The aim is to find, among 12 crystals of space group Pbca, one with a volume per atom of 17.81 Å³, to within 0.70 Å³. Candidates are calculated one after another with PBE, using VASP. The mean atomic mass of each candidate is already known and is listed below.

```
candidate,mean atomic mass (u)
WSe3,105.2
CrGeAs,66.5
CoSiSb,69.6
ZrO2,41.1
ZnSb,93.6
CoGeSn,83.4
CdSb,117.1
CoAsP,54.9
In2O3,55.5
NiSiSb,69.5
ZnAs,70.2
AuSn2,144.8
```

Earlier results for crystals of space group Pbca show that those with a higher mean atomic mass mostly have a larger volume per atom. This guides the choice of the next candidate. Candidate 1 is ZnAs. The calculation gives 20.14 Å³. Too high, so a lower mean atomic mass is wanted next. In2O3, with 55.5 u, gives 13.05 Å³. A straight line through the last two results puts the target at a mean atomic mass of about 65.4 u. Of the crystals left, CrGeAs comes nearest, at 66.5 u, and gives 17.57 Å³. This crystal is the one that was looked for, so the search stops here.